Suppose we need a crystal with an ionisation energy of 4.537 eV, within 0.100 eV, from a set of 15 films that contain bismuth. Calculations with r2SCAN in VASP 6.6.1 are done for one candidate after another. The table below lists the band gap of each candidate, taken from earlier calculations.

```
candidate          crystal structure    film  band gap (eV)
NbSi2BiO8(100)                 I-4m2   3.4 Å            1.5
LaBiTe2O(110)                 P4/nmm   8.5 Å            0.6
Al3GaBiAs3(11-20)                R3m   6.2 Å            0.3
SrBiClO2(100)                   Cmcm   8.5 Å            2.0
AlInBiAs(11-20)                  R3m  11.2 Å            0.7
NaBiS2(11-20)                   R-3m   4.1 Å            2.6
CdBiS2Br(100)                   C2/m  13.3 Å            1.2
Na3BiO4(010)                    P2/c  13.4 Å            1.5
SrBi2O6(11-20)                 P-31m  11.2 Å            1.2
NbBiO4(110)                   Cmc2_1   3.8 Å            3.4
NaBiF4(11-20)                   R-3m   6.0 Å            4.2
CuBiSeO(100)                  P4/nmm   7.8 Å            0.7
Ba2FeBiO6(110)                 Fm-3m   8.7 Å            0.9
BiPO4(100)                      Cmcm  10.5 Å            3.7
NbVBi2O8(100)                  I-4m2   3.7 Å            3.7
```

Since earlier results for films that contain bismuth show that a larger band gap mostly goes with a higher ionisation energy, this trend serves as a guide in the search.

1. The first candidate is Na3BiO4(010), and its ionisation energy comes out as 4.979 eV.
2. The value lies above the target, so the next candidate should have a smaller band gap. We choose CdBiS2Br(100) (1.2 eV) and obtain 5.364 eV.
3. Contrary to the rule of thumb, CdBiS2Br(100) takes us further from the target. The band gap alone does not decide the outcome. Being above the target, this points to a smaller band gap, so we try LaBiTe2O(110) at 0.6 eV. It yields 4.542 eV.

The result agrees with 4.537 eV within the tolerance, so this is the crystal that was sought.